The ionisation energy of films with (010) faces and a search for a set value

There are 9 films with (010) faces to choose from. We want one with an ionisation energy of 4.48 eV, give or take 0.07 eV. We calculate one candidate at a time with PBE in VASP. Below is the mean nearest-neighbour distance of each candidate. These numbers are from earlier calculations.

<table>
<tr><th>candidate</th><th>crystal structure</th><th>film</th><th>mean nearest-neighbour distance (Å)</th></tr>
<tr><td>Ta2O5(010)</td><td>Cmmm</td><td>19.7 Å</td><td>1.9453</td></tr>
<tr><td>ZrSiN2O(010)</td><td>Cc</td><td>8.6 Å</td><td>1.7230</td></tr>
<tr><td>ScGaN2(010)</td><td>Pmmn</td><td>9.0 Å</td><td>2.1517</td></tr>
<tr><td>ZrHfO4(010)</td><td>Pc</td><td>5.3 Å</td><td>2.0049</td></tr>
<tr><td>Ga2InSb3(010)</td><td>Imm2</td><td>6.7 Å</td><td>2.7206</td></tr>
<tr><td>InSbTe3(010)</td><td>Cc</td><td>12.2 Å</td><td>2.8131</td></tr>
<tr><td>Ga3AsP2(010)</td><td>Imm2</td><td>17.8 Å</td><td>2.3901</td></tr>
<tr><td>Al2GaAs2P(010)</td><td>Imm2</td><td>6.0 Å</td><td>2.4175</td></tr>
<tr><td>Cs3RbK2Au6Se6(010)</td><td>–</td><td>11 Å, K at the surface</td><td>2.8001</td></tr>
</table>

I used a trend from earlier results for films with (010) faces. In these, a larger mean nearest-neighbour distance mostly comes with a lower ionisation energy.

For ZrSiN2O(010), the first candidate, we get 5.98 eV. That value is too high. We move to a larger mean nearest-neighbour distance and take Ga3AsP2(010), whose mean nearest-neighbour distance is 2.3901 Å. The result is 5.09 eV. The value is too high, so the next crystal needs a larger mean nearest-neighbour distance. We try Ga2InSb3(010) (2.7206 Å) and get 4.58 eV. We draw a straight line through the last two results. It meets the target at a mean nearest-neighbour distance of about 2.7854 Å. The nearest remaining crystal is Cs3RbK2Au6Se6(010) (2.8001 Å). Its result is 4.09 eV. The closest result was Ga2InSb3(010)'s, at 4.58 eV. It is still outside the range where the wanted crystal should be. That range is 2.7206 Å to 2.8001 Å for the mean nearest-neighbour distance, based on the results so far and the search rule. No untried candidate falls inside it, so the search ends here.